Goal: a net spin moment per atom of 0.7 μB, within 0.1 μB, among 13 crystals of space group C2/m. One candidate per run, calculated with r2SCAN in VASP.

Each candidate's volume per atom, as obtained in earlier calculations, is given here.

```
candidate    volume per atom (Å³)
HfV3O8                     10.431
LiCrO2                      8.708
GdGa3O6                    12.563
V3MoSe8                    19.980
Fe3Ni2AgPt6                14.088
Ca2LaRuO6                  13.931
CrAgO2                     11.931
Na2MnO3                    10.238
CuCrO2                     10.888
Al2FeRuO6                  12.140
Na2IrO3                    11.275
Ti3Se4                     20.422
HfTi2VO8                   10.752
```

In earlier results on crystals of space group C2/m, volumes per atom and net spin moments per atom mostly rise together, a larger volume per atom going with a larger net spin moment per atom. The search relies on this.

1. First, Na2IrO3 is calculated. Its net spin moment per atom is 0.2 μB.
2. To raise the result, Fe3Ni2AgPt6 is tried, with a larger volume per atom of 14.088 Å³. It gives 1.2 μB.
3. From a straight line through the last two runs, the target lies near a volume per atom of 12.681 Å³. GdGa3O6 (12.563 Å³) is nearest among the rest and gives 0.7 μB.

This crystal is the one sought, and the search ends.